# Locating a required volume per atom among crystals of two elements

The question is which of 10 crystals of two elements reaches a volume per atom of 14.6 Å³ to within 0.5 Å³. Candidates are calculated one after another with rev-vdW-DF2 in VASP 6.6.1.

For each candidate the mean atomic mass is known in advance. The table gives these values.

```
candidate	structure	mean atomic mass (u)
HfSi2	Cmcm	78
SnO	Cmc2_1	67
PtO2	CdI2 type	76
RuS2	Pa-3	55
CeTe3	Cmcm	131
SiO2	I-42d	20
Zn4P3	R-3m	51
NbSe2	P-6m2	84
Ge7Pb	Amm2	89
CuAu7	Fm-3m	180
```

Earlier results for crystals of two elements show that those with a higher mean atomic mass mostly have a larger volume per atom. This guides the choice of candidates.

CeTe3 is calculated first, giving a volume per atom of 30.8 Å³. Too high. Moving to a lower mean atomic mass, the search takes SiO2, whose mean atomic mass is 20 u, and obtains 14.6 Å³. This crystal meets the target of 14.6 Å³, which concludes the search after two runs.